Setting the pressure to match a wanted lattice parameter c for CaMg2As2 (P-3m1)

We want to find the pressure at which CaMg2As2 (P-3m1) has a lattice parameter c of 6.8954 Å, give or take 0.0100 Å. The runs use PBEsol in VASP. The set of settings that can be run is fixed to 0, 1, 2, 3 and 4 GPa.

At 0 GPa, the first calculation comes out at 7.0408 Å. We know that pressure usually shortens the lattice parameters. With the current value too high, the workflow steps to 2 GPa and obtains 6.9374 Å. Drawing a straight line through the last two points puts the target near 2.8 GPa. We run at 3 GPa, the closest setting we can use, and get 6.8907 Å. The result falls within the tolerance, which completes the search.